Minimum direct gap among crystals that contain cadmium

Goal: find, among 8 crystals that contain cadmium, a crystal whose minimum direct gap is within 0.1 eV of 3.2 eV. The minimum direct gap of each candidate is calculated separately with PBE0 in VASP 6.6.1. Lattice parameters and atomic positions were fixed at the values from a PBE relaxation. Already available is the mean atomic mass of every candidate, as shown below.

| candidate | structure | mean atomic mass (u) |
|---|---|---|
| Cd4TeSe3 | P-43m | 101.8 |
| CdSnPb4Te6 | P-3m1 | 152.1 |
| Cd5Te3Se2 | R3m | 110.3 |
| MgZn2CdTe4 | Pm | 97.2 |
| CdPbSeS | P3m1 | 107.7 |
| In2CdO4 | spinel | 58.0 |
| Cd7Te4Se2S | Cm | 106.2 |
| BeCdTeSe | Pmm2 | 82.0 |

For crystals that contain cadmium, earlier results indicate that the minimum direct gap is mostly smaller where the mean atomic mass is higher. The choice of candidates follows this trend. For CdPbSeS, the first candidate, the minimum direct gap comes out at 2.6 eV. That is too low, so a crystal with a lower mean atomic mass comes next: MgZn2CdTe4, with a mean atomic mass of 97.2 u. It gives 2.5 eV. For MgZn2CdTe4, the rule of thumb fails: the result moved away from the target. The mean atomic mass alone does not settle the matter, so the search goes on. To bring the value up, In2CdO4 is chosen for its lower mean atomic mass of 58.0 u. It yields 3.2 eV. This crystal fits the requirement within the tolerance, which completes the search after three runs.